Using VASP 6.6.1 with SCAN, 15 crystals of three elements are screened one at a time for an effective electron mass of 1.0 mₑ, within 0.1 mₑ. Before these calculations, all structures were relaxed using r2SCAN.

Below are the candidates with their minimum direct gap, obtained in earlier calculations.

| candidate | structure | minimum direct gap (eV) |
|---|---|---|
| Rb2SnAs2 | Ibam | 1.36 |
| Li2GeF6 | P321 | 7.40 |
| Sc2Si2O7 | Fd-3m | 4.39 |
| Sn2OF5 | C2/m | 3.05 |
| CdSnO3 | Cm | 0.61 |
| Zn4Te3Se | I-42m | 1.51 |
| Al2HgS4 | I-4 | 2.52 |
| LaSc3Se6 | Imm2 | 1.01 |
| TiGeO4 | R-3m | 4.49 |
| Sr4Nb2O9 | P-3m1 | 3.48 |
| GeSnO4 | P2_1/c | 1.70 |
| Li2PbF6 | P321 | 4.04 |
| Sc2Si2O7 | C2/m | 5.12 |
| B6AsN5 | Cm | 1.48 |
| Sn9Pb3O16 | C222 | 0.51 |

Earlier results for crystals of three elements show that those with a larger minimum direct gap mostly have a larger effective electron mass. This guides the choice of candidates.

The first candidate is Sn2OF5, and its effective electron mass comes out as 0.5 mₑ. With the result too low, the search moves to Li2PbF6, whose minimum direct gap is 4.04 eV, a larger value. It yields 1.0 mₑ. Since this crystal fits, the search stops after two runs.